The target is a Debye temperature of 1023.81 K for C (diamond), with a tolerance of 90.00 K. The share of C replaced by Ge is varied between runs, each calculated with GFN1-xTB in tblite. At settings other than 0, 25, 62.5 and 100 %, no runs could be done.

The search begins at 62.5 %, where the result is 475.83 K. Being too low, the result calls for a change of setting whose direction is not yet known. The run at 0 % gives 2194.79 K. Drawing a straight line through the two most recent results gives an estimate of about 43 %. At the nearest available setting, 25 %, the value is 995.86 K. This result is close enough to the target of 1023.81 K, so the search stops here, after three runs in total.